Calculations with PBEsol in Quantum ESPRESSO 7.5 are used to find the biaxial strain in the (0001) plane at which the phonon-limited hole mobility at 300 K of AlN (wurtzite) equals 74.35 cm²/(V s) to within 2.00 cm²/(V s). For the mobility, the bands were fitted to HSE06 in VASP, and the electron–phonon couplings come from a GGA in Quantum ESPRESSO. Only the settings -1, 0, +1 and +2 % were available for the runs.

At 0 %, the first run yields 69.15 cm²/(V s).
The value is too low. Which way to move is not yet known from one run, so -1 % is tried next and gives 48.42 cm²/(V s).
Going the other way, the next run is at +1 % and gives 77.42 cm²/(V s).
Between the neighbouring settings 0 % and +1 %, the results bracket the target of 74.35 cm²/(V s) without either falling inside the tolerance. The search therefore finds no suitable setting. Closest is +1 %, which gives 77.42 cm²/(V s), and a straight line between the two results meets the target at about +0.6 %.